Search among 11 crystals of space group I-4m2 for one with a band gap of 0.299 eV, with a tolerance of 0.070 eV. The band gap of each candidate is calculated in turn, with AM05 in SIESTA. Known formation energies of the candidates, taken from earlier calculations:

| candidate | formation energy (eV/atom) |
|---|---|
| Ga5Sb4As | −0.165 |
| NbGaO4 | −2.353 |
| Sc2AlInN4 | −1.287 |
| NaLiLu2O4 | −2.908 |
| GaIn4As4P | −0.241 |
| ZnHg4Te5 | −0.194 |
| Zn5TeSe2S2 | −0.553 |
| Ag2PdGeO4 | −0.482 |
| NaLiBi2Te4 | −0.485 |
| Hf4CN | −1.055 |
| MgZn4O5 | −1.682 |

Previous data on crystals of space group I-4m2 link a higher formation energy to a smaller band gap in most cases, and that steers which candidate comes next.

Sc2AlInN4 is calculated first and gives 1.378 eV. Above target, so the next pick is Ag2PdGeO4, whose formation energy, −0.482 eV/atom, is higher. Result: 0.000 eV. The two most recent results, joined by a straight line, point to a formation energy of roughly −0.657 eV/atom. Zn5TeSe2S2, with −0.553 eV/atom, is the nearest remaining candidate, and its calculation gave 1.205 eV. The result lies above the target, so the search moves to a higher formation energy. NaLiBi2Te4, at −0.485 eV/atom, gives 0.279 eV. That matches the target within tolerance, and the search ends with this crystal.